### Tuning the lattice parameter c of In2BAs3 (Imm2) through the share of As replaced by P

To find the share of As replaced by P at which In2BAs3 (Imm2) attains a lattice parameter c of 3.915 Å, within 0.008 Å, we performed a series of PBEsol calculations with the unnamed code. Since runs are possible only at 0, 16.7, 50, 83.3 and 100 %, the answer is restricted to these values.

The first calculation, at 16.7 %, gives 3.891 Å. As this falls short of the target and the direction of the dependence was not yet known, we made a second run at 0 % and obtained 3.910 Å. This value lies within the tolerance, so the search was complete after two runs.